## Searching point defects in crystals that contain gallium for a wanted change in volume per atom

Among 10 point defects in crystals that contain gallium, which one reaches a change in volume per atom of 5.2 %, within 0.3 %? We calculate the change in volume per atom with PBE in CP2K 2026.2, candidate by candidate. The distance to the site's neighbours of every candidate is known from earlier calculations. Here they are.

| candidate | crystal structure | defect | mean distance to neighbours (Å) |
|---|---|---|---|
| AlGa2InP4 | P-4m2 | N-doped, cell of 32 atoms | 2.0677 |
| Sc2Al3GaN6 | Amm2 | 16.7% C | 2.1572 |
| GaAlP2 | R3m | 25% Si | 2.3300 |
| AlGa2PN2 | P3m1 | 25% Ge | 2.0426 |
| Ti2GaC | P6_3/mmc | 25% Pb | 3.0893 |
| GaAlAs2 | F-43m | 25% Sn | 2.6825 |
| Al5Ga2 | R-3m | 20% Pb | 3.2545 |
| Ga3Sb2As | P3m1 | Zn-doped, cell of 24 atoms | 2.6270 |
| GaAs | wurtzite | 12.5% C | 2.0698 |
| AlGaPN | P3m1 | 12.5% O, +0.8% biaxial strain in the (0001) plane | 2.1666 |

Earlier results on point defects in crystals that contain gallium help here. Where the distance to the site's neighbours is larger, the change in volume per atom is mostly larger. The next candidate is chosen on this basis.

We start with Sc2Al3GaN6 with 16.7% C. The result is 2.0 %.

The result is too low. GaAlP2 with 25% Si has a larger distance to the site's neighbours, namely 2.3300 Å. It comes out at -1.3 %.

GaAlP2 with 25% Si did not behave as the rule of thumb predicts. Its result is further from the target. The distance to the site's neighbours is only part of the picture. We are below the target. We pick a crystal with a larger distance to the site's neighbours. That is GaAlAs2 with 25% Sn, with 2.6825 Å, and it gives 5.0 %.

This is the crystal we were looking for. Its result matches the target, 5.2 %.